We look for the biaxial strain in the (0001) plane that brings the band gap of MoSeS (P-6m2) to 0.43 eV, allowing a deviation of 0.03 eV. The runs are LDA calculations carried out in CP2K 2026.2. Here the available settings are -0.75, 0, +0.75 and +1.5 %, and results exist for no others.

Starting at −0.75 %, the result is 0.75 eV. We started at one end of the available settings, and the value there is too high. Only the settings on the opposite side can help, so the next run uses +0.75 % and yields 0.50 eV. The linear estimate from the last two runs is about +1.17 %, so the next run is at the nearest available setting, +1.5 %. It gives 0.35 eV. Although 0.43 eV falls between the results for the neighbouring settings +0.75 % and +1.5 %, neither of them comes within the tolerance, so the search ends without a match. Of the two, +0.75 % comes closest with 0.50 eV, and interpolating linearly between them puts the target near +1.10 %.

In order of execution, the runs just described are summarised below.

```
strain (%)  band gap (eV)
−0.75                0.75
0.75                 0.50
1.5                  0.35
```